Calculations with PBEsol in VASP 6.6.1 search 11 crystals of the NiAs type for an entropy at 298 K of 41.7 J/(K·mol of atoms), within 0.8 J/(K·mol of atoms). One candidate is calculated at a time. The following table shows the volume per atom for each candidate, taken from earlier calculations.

```
candidate  volume per atom (Å³)
NiAs                       13.9
CdSe                       22.7
CoSb                       16.2
PtPb                       21.9
RhTe                       19.5
AlRh                       13.8
AuSn                       22.5
NiSe                       14.7
TiAs                       17.1
PtSb                       20.6
CoBi                       18.0
```

The search was guided by earlier results for crystals of the NiAs type. In these, the entropy at 298 K is mostly higher where the volume per atom is larger.

The search begins with AuSn, which gives 48.7 J/(K·mol of atoms). This lies above the target. A smaller volume per atom is needed. PtSb has 20.6 Å³ and gives 44.2 J/(K·mol of atoms). A straight line through the two latest results points to a volume per atom near 19.5 Å³. RhTe has a volume per atom of 19.5 Å³, the closest among those left. The result is 40.2 J/(K·mol of atoms). Of the values computed in three runs, the one for RhTe (40.2 J/(K·mol of atoms)) came closest. By those results and the search rule, the wanted crystal should have a volume per atom between 19.5 Å³ and 20.6 Å³. No untried candidate falls there, so the search ends without a result.